### Adjusting strain along [010] under uniaxial stress to reach a target density in Al5Ga2InSb2As6 (Pm)

At which strain along [010] under uniaxial stress does Al5Ga2InSb2As6 (Pm) have a density of 4.482 g/cm³, to within 0.004 g/cm³? Calculations with PBEsol in VASP are used to answer this. At present, the calculations can be carried out at -2, -1, 0, +1 and +2 % only.

The first run, at +2 %, gives 4.461 g/cm³.
So far the result is too low. It is known that stretching a crystal usually lowers its density. Following this, the search moves to 0 % and obtains 4.503 g/cm³.
From the last two runs, a straight line puts the target at about +1.0 %. Closest to that is +1 %, with a result of 4.482 g/cm³.
That is close enough to 4.482 g/cm³, and the search stops after three runs.